Which of 17 crystals of space group Cmcm has a band gap of 4.64 eV? A deviation of up to 0.20 eV is accepted. The band gap is computed with r2SCAN in VASP, for one crystal after another.

Earlier calculations provide the starting data. The table lists the formation energy for each candidate.

| candidate | formation energy (eV/atom) |
|---|---|
| Pd3Mo2 | -0.02 |
| BaAsF | -2.61 |
| SrHfO3 | -3.75 |
| Ta2NbC3 | -0.72 |
| BaZr2SnO6 | -3.14 |
| YRe2GeC | -0.38 |
| Li2TeO4 | -1.57 |
| ThAl | -0.37 |
| NiPbO2 | -1.04 |
| SrNiSO2 | -1.53 |
| TiAl | -0.40 |
| MgAg | -0.16 |
| CsKCl2 | -2.19 |
| MgSnO3 | -2.20 |
| VFeO4 | -2.16 |
| CsLuCdSe3 | -1.55 |
| Cu2O | -0.41 |

In earlier results for crystals of space group Cmcm, the formation energy and the band gap mostly move in opposite directions. Candidates with a higher formation energy are therefore expected to have a smaller band gap. This guides the choice.

The search begins with MgAg, which gives a band gap of 0.00 eV.

Since the value is too low, the next crystal needs a lower formation energy. BaZr2SnO6 has a formation energy of -3.14 eV/atom. Its calculated value is 2.82 eV.

The value is too low. SrHfO3 is calculated next, because its formation energy of -3.75 eV/atom is lower. The result is 4.56 eV.

This crystal meets the tolerance. The search among candidates is complete.